### Finding the thickness of a film with (11-20) faces that gives TiSiC2 (R3m) its target mean nearest-neighbour distance

The question for TiSiC2 (R3m) is at which thickness of a film with (11-20) faces its mean nearest-neighbour distance reaches 1.8988 Å, within 0.0008 Å. We are answering it with SevenNet-l3i5 calculations in SevenNet. Runs are only possible at 4.8, 6.3, 7.9 and 9.5 Å.

First up is the run at 9.5 Å, which gives 1.9009 Å. A value that is too high from the very end of the range narrows things down to one side. Our next run therefore used 7.9 Å, and it returned 1.8990 Å. This meets the target of 1.8988 Å within the tolerance, and the search is finished.